We look for the biaxial strain in the (001) plane at which RbI (CsCl type) has a volume per atom of 40.8 Å³, within 0.1 Å³. The runs use PBEsol in ABINIT 10.8.3. We can only run the calculations at -2, -1, 0, +1 and +2 %.

The first run, at 0 %, gives 41.5 Å³.

The value so far is too high. Since stretching a crystal usually gives it more volume, the next setting is -2 %. It gives 40.2 Å³.

A linear estimate from the last two runs points to about -1.1 %. We run the nearest setting, -1 %, and get 40.9 Å³.

This lies within the tolerance of the target. The search took three runs.